We searched among 16 crystals of two elements for one with a mean nearest-neighbour distance of 2.46 Å, within 0.02 Å, calculating the mean nearest-neighbour distance with Tersoff in LAMMPS for one candidate at a time. The known values of the mean atomic mass for the candidates are collected in the following table.

| candidate | structure | mean atomic mass (u) |
|---|---|---|
| SiGe7 | P-43m | 67.06 |
| SiO2 | P3_121 | 20.03 |
| Si11Ge3 | Imm2 | 37.63 |
| Si3Ge | Cc | 39.22 |
| Si5Ge | P2/m | 35.51 |
| Si3Ge | P2/m | 39.22 |
| SiGe11 | Cm | 68.92 |
| SiC | P4_2/mnm | 20.05 |
| Si7Ge3 | R3m | 41.45 |
| Si2C3 | I-4m2 | 18.44 |
| GaAs | zinc blende | 72.32 |
| SiGe7 | Pmm2 | 67.06 |
| Si7Ge9 | P3m1 | 53.14 |
| Si3Ge | Imm2 | 39.22 |
| Si5Ge | P-3m1 | 35.51 |
| Si3Ge5 | Pmm2 | 55.93 |

Earlier results for crystals of two elements link a higher mean atomic mass to a larger mean nearest-neighbour distance in most cases, and this tendency served as a guide in choosing among them. The search started with SiGe7 (P-43m), whose mean nearest-neighbour distance comes out as 2.42 Å. This is below the target, so we turned to a crystal with a higher mean atomic mass, namely SiGe11 (68.92 u), which gives 2.43 Å. As the value lies below the target, the search continued with GaAs, which has a higher mean atomic mass of 72.32 u and gives 2.45 Å. This crystal is therefore the one sought, and the search ended after three runs.